## Finding the biaxial strain in the (001) plane that gives AlInSbP (Pmm2) a chosen maximum zone-centre phonon frequency without LO shift

Task: find the biaxial strain in the (001) plane that gives AlInSbP (Pmm2) a maximum zone-centre phonon frequency without LO shift of 364 cm⁻¹, within 2 cm⁻¹. The answer comes from PBE calculations done in VASP 6.6.1. Only -2, -1, 0, +1 and +2 % are possible as settings for the runs.

Starting at +1 %, the calculation gives 338 cm⁻¹. That is too low. One run does not show which way to go, so a second run is made at 0 %. It gives 346 cm⁻¹. By a linear estimate from the last two runs, the target lies at about -2.2 %. The next run uses the nearest setting, -2 %, and gives 364 cm⁻¹. This is within tolerance: 364 cm⁻¹ at -2 %. The search stops here, after three runs.